Tuning the mean nearest-neighbour distance of HoB2 (P6/mmm) by biaxial strain in the (0001) plane

Calculations with r2SCAN in the unnamed code were used to determine the biaxial strain in the (0001) plane for which HoB2 (P6/mmm) reaches a mean nearest-neighbour distance of 2.142 Å, within 0.003 Å. Calculations are available only at -2, -1, 0, +1 and +2 %, so the answer is limited to these settings.

A first calculation at 0 % yields 2.157 Å. So far the result is too high. Because stretching a crystal usually moves its atoms apart, the search continued with -2 % and obtained 2.127 Å.

By a linear estimate from the last two results the target lies near -1.0 %, so the next run was at -1 %, the closest available, giving 2.142 Å. That is close enough to the target, 2.142 Å, and the search stops here after three runs.

For reference, the runs just described are summarised below in the order in which they were performed.

| strain (%) | mean nearest-neighbour distance (Å) |
|---|---|
| 0 | 2.157 |
| -2 | 2.127 |
| -1 | 2.142 |